Goal: a mean nearest-neighbour distance of 2.3255 Å (within 0.0030 Å) for Ga2CuPSe2 (I-4m2), to be reached by adjusting the share of Se replaced by S. All runs used PBEsol in the unnamed code. Only the settings 0, 25, 50, 75 and 100 % were available for runs.

The series began at 100 %, with a result of 2.2969 Å. The first run had used a setting at one end of the range, and its result was too low. Only settings on one side were left, so 75 % came next. It gave 2.3058 Å. A linear estimate placed the target at about 20 %. The run was made at 25 % instead, as the nearest possible setting, and gave 2.3267 Å. The result lay within the tolerance, so the search stopped there.